Target elastic constant C13 search in crystals that contain magnesium

This search goes through 12 crystals that contain magnesium, calculating the elastic constant C13 of each in turn with SevenNet-0 in SevenNet 0.13.0, until one reaches 36.6 GPa within 3.0 GPa. Listed below is the mean nearest-neighbour distance for each candidate, taken from earlier calculations.

```
candidate	structure	mean nearest-neighbour distance (Å)
K2MgH4	I4/mmm	2.2396
MgZnCd2Se4	R3m	2.5806
MgZnCd2O4	P4/mmm	2.2922
MgZn5O6	R3	1.9972
MgZn3Se4	R3m	2.4961
Mg4TeSe3	P3m1	2.6228
Mg3HgSe2S2	P3m1	2.5220
MgTiO3	R3c	1.9041
Sr3MgO4	P4/mmm	2.3222
Mg2HfGeO6	R3	1.9821
LiMgAlF6	P-31c	1.8756
CaMg2Sn2S5	I4/mmm	2.6373
```

Among crystals that contain magnesium, earlier results show that a larger mean nearest-neighbour distance mostly goes with a lower elastic constant C13, and the choice follows this. With Mg2HfGeO6 as the starting point, the result is 79.1 GPa. With the value too high, Sr3MgO4 is tried next for its larger mean nearest-neighbour distance of 2.3222 Å. Result: 49.6 GPa. Drawing a straight line through the last two points suggests a mean nearest-neighbour distance of roughly 2.4721 Å, so MgZn3Se4 (2.4961 Å) is next. It gives 33.8 GPa. That matches the target of 36.6 GPa, so this is the crystal the search was looking for. Total: three runs.